We ask at which strain along [0001] under uniaxial stress the mean nearest-neighbour distance of Ru (hcp) reaches 2.6259 Å within 0.0030 Å, and answer this with r2SCAN calculations in the unnamed plane-wave code. We compute this quantity only at -2, -1, 0, +1 and +2 %.

At +1 %, the calculation yields 2.6575 Å.

With the current value too high, we turn to -1 %, because stretching a crystal usually moves its atoms apart. This run yields 2.6275 Å. With this value inside the tolerance around the target of 2.6259 Å, the search concludes.